Calculations with PBE in VASP 6.6.1 are performed on one candidate at a time to find which of 13 crystals that contain copper has a volume per atom of 13.465 Å³, within 0.400 Å³. The following table gives the mean atomic mass of every candidate, which is known in advance.

| candidate | structure | mean atomic mass (u) |
|---|---|---|
| CuW | P4/nmm | 123.69 |
| In2NiCuAg4 | Pmm2 | 97.92 |
| MnIn4Cu | I422 | 96.29 |
| Fe2CuPd3C | Fd-3m | 72.36 |
| LiCuH2 | I-42d | 18.13 |
| Cu2BiSbS4 | P2_1/m | 73.26 |
| Cu2SnAsP | P4mm | 70.34 |
| Cu3Sn | Pmmn | 77.34 |
| GaCuO2 | Pna2_1 | 41.32 |
| TaCu | R-3m | 122.25 |
| Al3Ni2Cu2 | C2/m | 46.49 |
| ZnCdCuO3 | Imm2 | 48.22 |
| Ba2Mn2CuAs4 | Ibam | 83.09 |

The choice of candidates was guided by earlier results for crystals that contain copper, according to which those with a higher mean atomic mass mostly show a larger volume per atom.

Calculation of In2NiCuAg4 as the first candidate yields 17.184 Å³.

The result lies above the target. Accordingly, Cu2SnAsP, whose mean atomic mass of 70.34 u is lower, is calculated next and gives 20.179 Å³.

The value for Cu2SnAsP does not follow the rule of thumb and lies further from the target. Other factors besides the mean atomic mass must therefore play a role, and the search goes on. To lower the result, a crystal with a lower mean atomic mass is selected: LiCuH2 (18.13 u). Its calculation yields 8.610 Å³.

Linear estimation based on the previous two results points to a mean atomic mass of about 40.04 u. Accordingly, GaCuO2, with 41.32 u, is calculated next, giving 12.383 Å³.

From a straight line through the last two points, the target is expected near a mean atomic mass of 47.97 u. Among those remaining, ZnCdCuO3 (48.22 u) is nearest, and its calculation gives 13.210 Å³.

The target of 13.465 Å³ is reached within the tolerance, and the search was completed after five runs with this crystal.